Calculations with PBE (unnamed code) are used to find the biaxial strain in the (001) plane that brings the density of YSc2In3N6 (Cm) to 6.396 g/cm³, within 0.020 g/cm³. Calculations are available only at the following settings: -2.4, -1.2, 0, +1.2 and +2.4 %.

Starting at 0 %, the calculation returns 6.553 g/cm³. It is known that stretching a crystal usually lowers its density. As the value so far is too high, the search moves to +2.4 %, which gives 6.386 g/cm³. With this result inside the tolerance, the search concludes after two runs. An interpolated value of about +2.26 % corresponds to exactly 6.396 g/cm³.